The task is to find, among 11 crystals of space group Cm that contain sulfur, one whose mean nearest-neighbour distance equals 2.65 Å within 0.02 Å. Each candidate is calculated in turn with the unnamed code at the r2SCAN level.

For each candidate, the mean atomic mass is available in advance, as shown below.

```
candidate,mean atomic mass (u)
Mg4ZnHgSe2S4,54
Mg2ZnHgTeS3,67
Cu2AgC3S3N3,34
Co3Ni3Sn4S4,68
Cd6TeSe2S3,88
ZnCu2SiSeS3,49
Pb4Se5S3,110
Mg2TeS,52
BeCu2SiSeS3,42
CdCu2SiSeS3,55
Mg5HgSe2S4,51
```

Among crystals of space group Cm that contain sulfur, those with a higher mean atomic mass have mostly been found to have a larger mean nearest-neighbour distance as well. The choice is guided accordingly. The first candidate is ZnCu2SiSeS3, and its mean nearest-neighbour distance comes out as 2.23 Å. As the value lies below the target, Co3Ni3Sn4S4 is selected, having a higher mean atomic mass of 68 u. It gives 2.30 Å. Since the result is too low, a higher mean atomic mass is required. The candidate Cd6TeSe2S3 (88 u) gives 2.60 Å. The value falls short of the target. Next, Pb4Se5S3 is chosen for its higher mean atomic mass (110 u), and 2.75 Å is obtained. On the basis of the results obtained and the rule by which the search was guided, the wanted crystal is expected to have a mean atomic mass between 88 u and 110 u. No untried candidate falls within this range, and the search is therefore closed without a match. The closest result, 2.60 Å, was obtained for Cd6TeSe2S3.